Finding the biaxial strain in the (100) plane that gives BaZr2PbO6 (Cm) a chosen density

Task: find the biaxial strain in the (100) plane that gives BaZr2PbO6 (Cm) a density of 6.86 g/cm³, within 0.01 g/cm³. The answer comes from SevenNet-l3i5 calculations done in SevenNet 0.13.0. The available settings are -2.25, -1.5, -0.75 and 0 %, and no others can be run.

A first run at 0 % gives 6.74 g/cm³. The current result is too low, and stretching a crystal usually lowers its density. The search therefore continues with -0.75 %, which gives 6.80 g/cm³. A straight line through the last two runs reaches the target at about -1.50 %. The nearest available setting is -1.5 %, which gives 6.86 g/cm³. This is within the tolerance, and the search ends after three runs.

The following table gives each run in sequence, from first to last.

| strain (%) | density (g/cm³) |
|---|---|
| 0 | 6.74 |
| -0.75 | 6.80 |
| -1.5 | 6.86 |